A value of the pressure is looked for at which the lattice parameter a of Sr2TaAlO6 (P4/mmm) lies within 0.0020 Å of 3.9077 Å. The calculations are done in VASP 6.6.1 with r2SCAN. The choice of settings is limited, since a run can be set up only at 0, 2, 4, 6 and 8 GPa.

To begin with, a calculation is made at 0 GPa. It gives 3.9317 Å. A value that is too high has been obtained. As pressure usually shortens the lattice parameters, the next run is made at 4 GPa. This run yields 3.9081 Å. The target is therefore met within the tolerance, and the search ends here after two runs.